# Films with (11-20) faces that contain selenium and their densities of states near the Fermi level: finding the one we needed

The search ran over 10 films with (11-20) faces that contain selenium, looking for a density of states near the Fermi level of 0.6 states/eV per atom within 0.1 states/eV per atom. Candidates were calculated one after another with PBE in Quantum ESPRESSO 7.5. From earlier calculations we already had the mean nearest-neighbour distance of each candidate, listed below.

| candidate | crystal structure | film | mean nearest-neighbour distance (Å) |
|---|---|---|---|
| Sc2Te2Se(11-20) | P-6m2 | 6.5 Å | 2.72 |
| GaSe(11-20) | NiAs type | 13.4 Å | 2.70 |
| Pd2TeSe(11-20) | P-6m2 | 4.1 Å | 2.55 |
| PdSe(11-20) | NiAs type | 3.9 Å | 2.51 |
| PtTeSe(11-20) | P-3m1 | 7.8 Å | 2.56 |
| NiPdTeSe(11-20) | P3m1 | 7.9 Å | 2.47 |
| Fe2TeSe(11-20) | P-6m2 | 8.0 Å | 2.52 |
| CdNiSe2(11-20) | R3m | 6.1 Å | 2.38 |
| Ni2SeS(11-20) | P-6m2 | 7.1 Å | 2.25 |
| Cd5Se2S3(11-20) | R-3m | 5.9 Å | 2.72 |

We relied on a trend from earlier results for films with (11-20) faces that contain selenium: a larger mean nearest-neighbour distance mostly came with a lower density of states near the Fermi level. We picked PdSe(11-20) to start with, and it came out at 1.0 states/eV per atom. It was too high, so we went for a crystal with a larger mean nearest-neighbour distance. That was GaSe(11-20), at 2.70 Å, and it came out at 0.2 states/eV per atom. The linear estimate from the last two results gave a mean nearest-neighbour distance of about 2.60 Å for the target. Nearest among the rest was PtTeSe(11-20), at 2.56 Å, with a result of 0.6 states/eV per atom. That matched 0.6 states/eV per atom, which made this the crystal we had been after.